Na3SbSe4 (I-43m): the pressure for a given minimum direct gap

At which pressure does the minimum direct gap of Na3SbSe4 (I-43m) reach 0.693 eV, within 0.010 eV? Calculations with PBEsol in VASP answer this. Results can be obtained at 0, 1.5, 3, 4.5 and 6 GPa only.

At 0 GPa, the first calculation gives 0.859 eV. The first run used a setting at one end of the range. Its value was too high. Only settings on one side remain. The next run uses 1.5 GPa. It gives 0.764 eV. Joined by a straight line, the last two runs reach the target at about 2.6 GPa. So the next run is at 3 GPa, the nearest setting available. It gives 0.696 eV. This is within the tolerance. The search ends.